The task is to find, among 9 crystals with the Heusler structure, one with an elastic constant C11 of 203.3 GPa (within 5.0 GPa). Candidates are calculated one by one using LDA in GPAW 26.7.0.

From earlier calculations, we already know the mean nearest-neighbour distance of every candidate. The table lists them.

| candidate | mean nearest-neighbour distance (Å) |
|---|---|
| Cd2AgAu | 2.8308 |
| TiGaAu2 | 2.7460 |
| NaLi2As | 2.7224 |
| Al2NiCu | 2.4893 |
| ScPd2Sn | 2.7839 |
| VGaNi2 | 2.4563 |
| MnCrGe2 | 2.5157 |
| TiTaCu2 | 2.6220 |
| HfAlNi2 | 2.5822 |

The choice is guided by earlier results for crystals with the Heusler structure. There, crystals with a larger mean nearest-neighbour distance mostly had a lower elastic constant C11.

We start with ScPd2Sn and get 171.1 GPa.

The value falls short, so we pick NaLi2As, with a smaller mean nearest-neighbour distance of 2.7224 Å. Its result is 69.8 GPa.

Against the rule of thumb, NaLi2As ends up further from the target. The mean nearest-neighbour distance is not the only thing that matters here. Since the result is too low, we turn to VGaNi2, which has a smaller mean nearest-neighbour distance (2.4563 Å). It gives 229.9 GPa.

Drawing a straight line through the last two results, the target should lie near a mean nearest-neighbour distance of 2.5005 Å. The closest remaining candidate is Al2NiCu (2.4893 Å), which gave 207.4 GPa.

This crystal meets the target, and we stop.